At what share of In replaced by Ga would the lattice parameter a of InSe (R3m) reach 6.5353 Å, within 0.0200 Å? Calculations with PBE+D3(BJ) in VASP were used to find out. Only a fixed set of settings was available for the simulations: 0, 25, 50, 75 and 100 %.

The first run, at 50 %, gave 6.7620 Å. That was too high, and a single run could not show which way to go, so a second run followed at 75 %. It gave 6.6511 Å.

The result moved toward the target without reaching it, so the search continued to 100 %, which gave 6.5343 Å. That was close enough to 6.5353 Å, and the search ended after three runs.